Which of 11 crystals that contain nickel has a shear modulus of 60.07 GPa, within 0.80 GPa? Candidates are calculated one after another with EAM in LAMMPS. Known values of the volume per atom from earlier calculations are collected for all candidates here.

\begin{tabular}{lrr}
\hline
candidate & structure & volume per atom (Å³) \\
\hline
Fe4CoNi2Pt & P4/mmm & 11.513 \\
Fe3CoNiPd & Amm2 & 12.123 \\
CoNiCu2 & P2/m & 11.514 \\
FeCoNi5Pt & Immm & 11.118 \\
Co2Ni4PdPt & Pmmm & 11.841 \\
Fe4Ni2PdPt & Pmm2 & 12.088 \\
Fe3Co3NiPd2 & P31m & 12.217 \\
NiCu2Pt & R-3m & 12.101 \\
Co5Ni4Pt & P3m1 & 11.396 \\
Fe2Ni5Pd & Pmmm & 11.661 \\
FeNiPd2 & P4/mmm & 13.263 \\
\hline
\end{tabular}

For crystals that contain nickel, earlier results show that the shear modulus is mostly lower where the volume per atom is larger. This rule guides which candidate comes next.

A first calculation, for Fe4Ni2PdPt, yields 47.26 GPa. With the result too low, FeCoNi5Pt is chosen for its smaller volume per atom of 11.118 Å³. It returns 70.08 GPa. On a straight line through the previous two results, the target falls at a volume per atom of about 11.543 Å³. Next is CoNiCu2 (11.514 Å³), giving 60.12 GPa. This is the crystal the search was looking for, found after three runs.